### Selecting from sheets that contain niobium by density of states near the Fermi level

We have 9 sheets that contain niobium and want one with a density of states near the Fermi level of 0.38 states/eV per atom, allowing 0.02 states/eV per atom. Calculations with r2SCAN+rVV10 in VASP are made for one candidate at a time. Below is the mean nearest-neighbour distance of each candidate, taken from earlier calculations.

```
candidate                 form  mean nearest-neighbour distance (Å)
NbWMoS6               2 layers                               2.4129
Nb2TeS3           single layer                               2.5326
NbMoS4                2 layers                               2.4211
NbWS4                 2 layers                               2.4195
NbTe2             single layer                               2.8122
NbS2       parallel, S over Nb                               2.4856
NbSe2             single layer                               2.6026
NbSeS             single layer                               2.5157
NbWSe2S2              2 layers                               2.4584
```

We let earlier results for sheets that contain niobium guide the choice. In those, a larger mean nearest-neighbour distance mostly came with a higher density of states near the Fermi level.

1. Starting with NbMoS4, we obtain 0.41 states/eV per atom.
2. This is too high, so we turn to a crystal with a smaller mean nearest-neighbour distance: NbWMoS6, whose mean nearest-neighbour distance is 2.4129 Å. It gives 0.32 states/eV per atom.
3. Too low, then, and so the next candidate should have a larger mean nearest-neighbour distance. We take NbWS4 (2.4195 Å) and find 0.39 states/eV per atom.

The search is finished, since this crystal comes close enough to 0.38 states/eV per atom. It took three runs.